Picking out one of the films that contain chromium by its maximum atomic spin moment

The task is to pick, from 16 films that contain chromium, one with a maximum atomic spin moment of 3.660 μB, allowing 0.090 μB either way. The maximum atomic spin moment of each candidate is calculated with PBEsol in VASP, one at a time. Before starting, it helps to look at the mean nearest-neighbour distance of the candidates, which earlier calculations have already provided.

```
candidate,crystal structure,film,mean nearest-neighbour distance (Å)
CrO2(100),P4_2/mnm,8.8 Å,1.8239
Cr2SbAs(100),Pmn2_1,7.3 Å,2.4943
MnCrTe2(11-20),P-3m1,6.1 Å,2.6621
Cr3Te2Se(11-20),P-6m2,7.6 Å,2.6364
NbCrC2(001),–,"9 Å, Cr at the surface",2.0411
Ti2CrN3(001),Immm,4.4 Å,2.0261
LiCrPBr(11-20),P3m1,3.5 Å,2.3872
CrFeSi2(001),P2_1,4.5 Å,2.2818
NbCrC(100),P4/nmm,6.2 Å,1.9979
CrN(110),rock salt,4.3 Å,1.9812
TaCrO4(010),Cmmm,9.8 Å,1.9367
CrB(001),–,"9 Å, Cr at the surface",1.9336
Cr2SO3(100),–,"9 Å, S at the surface",1.8906
TiCrN2(110),P4/mmm,8.3 Å,2.0153
VCrSe2(10-10),P-3m1,6.3 Å,2.4523
CrFe2(001),Fmmm,17.8 Å,2.3925
```

To choose among the candidates, we relied on a trend seen in earlier results for films that contain chromium: a larger mean nearest-neighbour distance mostly goes with a larger maximum atomic spin moment.

1. We start with NbCrC(100). Its maximum atomic spin moment is 0.900 μB.
2. This is too low, so we next take a crystal with a larger mean nearest-neighbour distance: MnCrTe2(11-20), whose mean nearest-neighbour distance is 2.6621 Å. It gives 3.616 μB.

This crystal is therefore the one we set out to find, with 3.660 μB as the target, and no further candidates needed checking.